# Screening of crystals that contain lead for a target mean nearest-neighbour distance

The search concerned 10 crystals that contain lead. A mean nearest-neighbour distance of 2.556 Å, with a tolerance of 0.020 Å, was to be found, and the candidates were calculated one at a time at the PET-OMat-S level with UPET 0.3.1. The mean atomic mass, already known for each candidate, is listed in the following table.

| candidate | structure | mean atomic mass (u) |
|---|---|---|
| Hg6PbS7 | R3m | 116.80 |
| Si5Sn2Pb | Cmm2 | 73.13 |
| Ti2Pb3S7 | I4/mmm | 78.48 |
| Si5Ge4Pb3C4 | Pm | 68.79 |
| CrPbO3 | cubic perovskite | 61.44 |
| AlPbP | P3m1 | 88.39 |
| BaPbO3 | R3m | 78.51 |
| Sn2Pb3S7 | I4/mmm | 90.29 |
| Ca2HfPbO6 | I4/m | 56.18 |
| Sn2Pb2TeSe3 | Pmmm | 127.04 |

For crystals that contain lead, it was found earlier that the mean nearest-neighbour distance is mostly larger where the mean atomic mass is higher. This trend is used in selecting candidates.

The search was started with Si5Sn2Pb. Its mean nearest-neighbour distance was found to be 2.504 Å.

Since the last result was too low, a candidate with a higher mean atomic mass was taken. For Ti2Pb3S7 (78.48 u), 2.552 Å was obtained.

This crystal is therefore the one that was sought, and the search is ended.